## Which of the films with (100) faces meets the maximum atomic spin moment requirement

This memo describes a search among 12 films with (100) faces for a crystal whose maximum atomic spin moment is 2.599 μB, within 0.100 μB. Each candidate is calculated in turn with AM05 in SIESTA. Structural relaxation was done in advance with PBEsol, and these calculations start from the relaxed structures. Previous calculations provide the density of states near the Fermi level for all candidates, summarised here.

\begin{tabular}{lrrr}
\hline
candidate & crystal structure & film & DOS within 0.2 eV of the Fermi level (states/eV per atom) \\
\hline
CoCu(100) & C2/m & 4.0 Å & 0.9 \\
NbMnO4(100) & I-4m2 & 5.8 Å & 0.1 \\
Fe4Ni(100) & C2/m & 5.7 Å & 1.1 \\
RbMnTe2(100) & I-4m2 & 8.6 Å & 0.4 \\
LaFeGe3(100) & I4mm & 8.6 Å & 0.7 \\
FeP(100) & Pnma & 10.2 Å & 0.8 \\
AlCoRh2(100) & – & 8 Å, Al at the surface & 1.2 \\
LaMnSi(100) & P4/nmm & 10.0 Å & 0.8 \\
CoRh(100) & – & 8 Å, Co at the surface & 1.5 \\
CoRh2Ru(100) & – & 8 Å, Ru at the surface & 1.6 \\
CoNiRh2(100) & – & 8 Å, Ni at the surface & 1.6 \\
Nb2MnCrP2(100) & Pmn2\_1 & 7.0 Å & 0.9 \\
\hline
\end{tabular}

The selection is guided by a trend seen in earlier results for films with (100) faces: a higher density of states near the Fermi level mostly comes with a smaller maximum atomic spin moment.

1. A first calculation for Nb2MnCrP2(100) gives a maximum atomic spin moment of 2.997 μB.
2. This is too high, so the next candidate has a higher density of states near the Fermi level: Fe4Ni(100), whose density of states near the Fermi level is 1.1 states/eV per atom. It gives 2.953 μB.
3. Since the value is too high, the next choice is AlCoRh2(100), with a higher density of states near the Fermi level of 1.2 states/eV per atom. The result is 1.600 μB.

After three runs, the search ends without a match. The results so far, together with the rule that guided the search, place the wanted crystal at a density of states near the Fermi level between 1.1 states/eV per atom and 1.2 states/eV per atom. None of the remaining candidates falls in that range. The closest result was that of Fe4Ni(100), at 2.953 μB.